**The minimum direct gap of BeTe (zinc blende) as a function of pressure**

This section determines the pressure at which the minimum direct gap of BeTe (zinc blende) reaches 4.390 eV, within 0.004 eV. The answer is obtained from HSE06 calculations in VASP 6.6.1. The calculations used structures previously relaxed with PBEsol. The available runs are restricted to the settings 0, 2, 4 and 6 GPa.

The initial run is made at 4 GPa and gives 4.419 eV.

As the value is too high and its dependence on the setting is not yet known, the next run is placed at 6 GPa. It gives 4.388 eV. The value is within the tolerance of the target, so the search stops here, after two runs in total.